To find the biaxial strain in the (11-20) plane at which Al3GaO6 (R3) attains a strain normal to the plane of −0.5 %, within 0.1 %, we performed a series of PET-MAD-S 1.6 calculations with UPET. Since runs are possible only at -1.5, -0.75, +0.75 and +1.5 %, the answer is restricted to these values.

Starting at −1.5 %, we obtain 0.9 %. It is known that a crystal that is stretched in a plane usually gets thinner across it. As the current result was too high, this pointed to +0.75 % as the next setting, and the run there gave −0.5 %. The calculation at +0.75 % gives −0.5 %, which satisfies the target of −0.5 %. In total, two runs were needed.